## Finding the strain along [001] under uniaxial stress that gives ScInN2 (P4/mmm) the wanted minimum optical phonon frequency

This search looks for the strain along [001] under uniaxial stress that gives ScInN2 (P4/mmm) a minimum optical phonon frequency of 147 cm⁻¹, within 2 cm⁻¹. All runs use PBE in SIESTA. The available settings are 0, +1, +2 and +3 %, and no others can be run.

The first result, at +3 %, is 69 cm⁻¹. With the first run at one end of the range and its value too low, the remaining choices all lie on one side. Running +1 % gives 142 cm⁻¹. The last step went the right way but not far enough, so we go further, to 0 %. It gives 148 cm⁻¹. The target of 147 cm⁻¹ is met within the tolerance, and the search ends here. An interpolation between the runs puts exactly 147 cm⁻¹ at roughly +0.17 %.